Using PBEsol in VASP 6.6.1, I searched for the share of Cl replaced by Br at which MgCl2 (single layer) has an electron affinity of 3.176 eV, to within 0.005 eV. The available runs cover 0, 25, 75 and 100 % and nothing in between.

Starting at 25 %, I obtain 3.047 eV.

Since the result is too low and one point gives no direction, I add a run at 0 %. It gives 2.990 eV.

A linear estimate gives about 82 %. The nearest available setting is 75 %, and there the value is 3.177 eV.

That is close enough, so no further runs were needed.